The task is to find a heat capacity at 300 K of 24.2 J/(K·mol of atoms), within 0.1 J/(K·mol of atoms), among 12 crystals that contain thallium. Candidates are calculated one at a time using PBEsol in VASP.

The table lists the mean nearest-neighbour distance for each candidate, taken from earlier calculations.

| candidate | mean nearest-neighbour distance (Å) |
|---|---|
| TlBiTeSe (C2/m) | 3.056 |
| Y2Tl2Te3S (Cm) | 2.986 |
| YTl (CsCl type) | 3.233 |
| Li2MgTl (Heusler) | 2.887 |
| LaTl (CsCl type) | 3.394 |
| GaTlAsP (R3m) | 2.439 |
| TlSbTe2 (R-3m) | 3.133 |
| NaTlO2 (R-3m) | 2.344 |
| LuTlS2 (R-3m) | 2.791 |
| TlBr (rock salt) | 3.280 |
| YTlTe2 (R-3m) | 3.144 |
| YTlSe2 (R-3m) | 2.951 |

In earlier results for crystals that contain thallium, the mean nearest-neighbour distance and the heat capacity at 300 K mostly rose together, with a larger mean nearest-neighbour distance matching a higher heat capacity at 300 K. This informs which candidate comes next.

We begin with YTl, which gives 25.7 J/(K·mol of atoms).

Since the value is above the target, we turn to LuTlS2, with a smaller mean nearest-neighbour distance of 2.791 Å. It returns 24.2 J/(K·mol of atoms).

The target is met by LuTlS2, at 24.2 J/(K·mol of atoms).